# The longitudinal speed of sound of crystals of space group Pm and the search for a match

There are 11 crystals of space group Pm to choose from. We want one with a longitudinal speed of sound of 7.5 km/s, give or take 0.1 km/s. Each candidate is calculated in turn with PET-OMat-S in UPET.

Here are the candidates with their mean atomic mass, which is already known.

\begin{tabular}{lr}
\hline
candidate & mean atomic mass (u) \\
\hline
Si3GeSn2N8 & 36.2 \\
Mg3Zn2Cd3Se8 & 73.3 \\
TaNiIr2Si4 & 92.1 \\
AlGa2BiP4 & 62.4 \\
FeCoNiPt & 92.1 \\
Hf2Ti5IrSi8 & 63.3 \\
Zr5HfC2N4 & 59.6 \\
Mg5ZnSe5S & 51.2 \\
Ni4PdPt3Si8 & 71.9 \\
Al3Ga5C6 & 35.8 \\
Al2Co5Cu3 & 53.9 \\
\hline
\end{tabular}

For crystals of space group Pm, earlier results point one way. When the mean atomic mass is higher, the longitudinal speed of sound is mostly lower. That helps decide which candidate to try.

1. AlGa2BiP4 comes first. It gives 4.2 km/s.
2. Too low. Al3Ga5C6 has a lower mean atomic mass, namely 35.8 u, so it comes next. It gives 7.5 km/s.

This crystal is the one that was sought, and the search stops.